Among 8 crystals that contain tin, we look for a formation energy of -0.77 eV/atom, within 0.06 eV/atom. One candidate at a time, PBEsol calculations in VASP 6.6.1 give the formation energy. The known mean atomic mass of every candidate appears in the following table.

| candidate | structure | mean atomic mass (u) |
|---|---|---|
| Ni4CuAuSn2 | R-3m | 92 |
| MgSnTeS | P4/mmm | 76 |
| Ba4HfSnPb2O12 | P4/mmm | 73 |
| Tl2Ag2SnS4 | Ibam | 97 |
| Ge5SnPb4 | Imm2 | 131 |
| SiSnC2O8 | Immm | 25 |
| Ca6SiSnO2 | Fm-3m | 42 |
| SmFeNiSn2 | I-4m2 | 100 |

For crystals that contain tin, earlier results link a higher mean atomic mass to a higher formation energy in most cases, and we pick candidates accordingly.

We start with Ni4CuAuSn2, which gives -0.17 eV/atom. Since the value is too high, we try MgSnTeS, which has a lower mean atomic mass (76 u). It gives -0.61 eV/atom. Fitting a straight line to the last two results gives about 70 u for the mean atomic mass. The closest candidate left is Ba4HfSnPb2O12 (73 u), which yields -2.34 eV/atom. We close the search with three runs done and no hit. The wanted crystal should have a mean atomic mass between 73 u and 76 u, according to the results and the search rule, but the list of untried candidates holds none in that range. The closest value belongs to MgSnTeS, at -0.61 eV/atom.